### Searching among crystals that contain nickel for a target density

Among 14 crystals that contain nickel, we look for one with a density of 3.690 g/cm³, within 0.300 g/cm³. Each candidate is calculated in turn, using r2SCAN in GPAW. As a guide, the following table lists the mean atomic mass of each candidate, which is known beforehand.

| candidate | structure | mean atomic mass (u) |
|---|---|---|
| Al3NiCuPt | Amm2 | 66 |
| LuNiBi | half-Heusler | 148 |
| ScNiP | half-Heusler | 45 |
| CoNi2 | CdI2 type | 59 |
| TaNbV2Ni12 | Fmm2 | 68 |
| Al5Ni2Cu2Ir | Cm | 57 |
| Zn3Ni3Ge2 | Pmm2 | 65 |
| Al4NiCuRhRu | Pm | 54 |
| Co6NiIr | P-6m2 | 76 |
| TiNiGePb | Pmn2_1 | 97 |
| CoNiSi4 | R-3m | 38 |
| Al5Ni | P2/m | 32 |
| Sr2NiWO6 | Fm-3m | 51 |
| NiPtIr2 | Pmmm | 160 |

We choose with a rule drawn from earlier results for crystals that contain nickel: a higher mean atomic mass mostly means a higher density.

1. For the first candidate, Al3NiCuPt, the calculation gives 8.410 g/cm³.
2. Too high. The next candidate, Al5Ni, has a lower mean atomic mass (32 u) and gives 3.685 g/cm³.

Since the result lies within the tolerance, this is the crystal sought and no further candidates need checking.